I look among 8 crystals of space group I-42m for one with a formation energy of −2.947 eV/atom, within 0.090 eV/atom. Each candidate is calculated separately with r2SCAN in the unnamed code. For each candidate, the volume per atom is known from earlier work, and I collect the values in the following table.

\begin{tabular}{lr}
\hline
candidate & volume per atom (Å³) \\
\hline
LiAlCd2Se4 & 26.0 \\
LaYGa2O6 & 11.3 \\
Zr3HfS8 & 20.9 \\
Hf3TiO8 & 10.9 \\
KGe2BiO6 & 10.9 \\
YScAl2O6 & 9.7 \\
Zr3HfO8 & 11.2 \\
Zr3HfSe8 & 24.3 \\
\hline
\end{tabular}

Earlier results for crystals of space group I-42m show that those with a larger volume per atom mostly have a higher formation energy. I use this to choose the next candidate.

I start with LiAlCd2Se4. The calculation gives −1.014 eV/atom.

The result is above the target. I therefore choose LaYGa2O6, with a smaller volume per atom of 11.3 Å³, and get −2.929 eV/atom.

With this result I have found the crystal I was looking for.